16 crystals that contain aluminium are candidates. Target minimum direct gap: 1.096 eV, within 0.100 eV. Each is calculated in turn with LDA in VASP.

From earlier calculations, the candidates have the following mean nearest-neighbour distances.

\begin{tabular}{lrr}
\hline
candidate & structure & mean nearest-neighbour distance (Å) \\
\hline
LaSc2AlO6 & R3 & 1.9987 \\
ScAl5N6 & R3 & 1.8935 \\
La2AlGaO6 & R-3 & 1.9992 \\
Al2InAsP2 & P3m1 & 2.3885 \\
LaAlO3 & P3m1 & 2.0417 \\
Al3SbAsP & Imm2 & 2.4535 \\
Al2GaInN4 & P3m1 & 1.9160 \\
Al2Ga2Se3S & P3m1 & 2.3990 \\
ScAl3N4 & P3m1 & 1.9035 \\
LiAlC2O6 & R-3 & 1.4281 \\
Al3BSb4 & P-4m2 & 2.5335 \\
Al4C3 & R-3m & 1.9546 \\
La2LuAlO6 & C2/m & 2.0176 \\
AlBP2 & R3m & 2.0657 \\
ZnAlGaS4 & I-4 & 2.2627 \\
Ca2TaAlO6 & P4/mmm & 2.0150 \\
\hline
\end{tabular}

Earlier results for crystals that contain aluminium show that those with a larger mean nearest-neighbour distance mostly have a smaller minimum direct gap. This guides the choice. Start with Al2Ga2Se3S. Its minimum direct gap is 1.520 eV. The result is too high, so Al3SbAsP follows, its mean nearest-neighbour distance larger at 2.4535 Å. Result 1.104 eV. This crystal meets the target of 1.096 eV within tolerance. Search ends.